Calculations with VASP 6.6.1 at the OFR2 level are used to find the strain along [11-20] under uniaxial stress at which TaS2 (CdI2 type) has a Fermi velocity of 4.97 ×10⁵ m/s ± 0.01 ×10⁵ m/s. Input structures: relaxed with r2SCAN+D3(BJ). Calculations are available only at -2, -1, 0, +1 and +2 %.

Run 1: 0 %, result 5.08 ×10⁵ m/s. Above target, direction unknown. Next run at +1 %: 5.00 ×10⁵ m/s. The value moved toward the target but did not reach it, so +2 % is tried next. It gives 4.97 ×10⁵ m/s. The result matches 4.97 ×10⁵ m/s within the tolerance. The search ends after three runs.

All runs, in chronological order:

\begin{tabular}{lr}
\hline
strain (\%) & mean Fermi velocity (×10⁵ m/s) \\
\hline
0 & 5.08 \\
1 & 5.00 \\
2 & 4.97 \\
\hline
\end{tabular}